The task is to bring the volume per atom of Si5C3 (Cm) to 12.274 Å³, within 0.020 Å³, by changing the biaxial strain in the (001) plane. Each run is a PBEsol calculation in VASP. Only a fixed set of settings can be used. These are -2.4, -1.6, -0.8 and 0 %.

The first run, at -0.8 %, gives 12.391 Å³.

From physics we know that stretching a crystal usually gives it more volume. The current value is too high, so we move to -2.4 %. The result is 12.155 Å³.

A straight line through the last two runs reaches the target at about -1.59 %. The nearest available setting is -1.6 %. It gives 12.267 Å³.

This is close enough to 12.274 Å³. The search ends after three runs.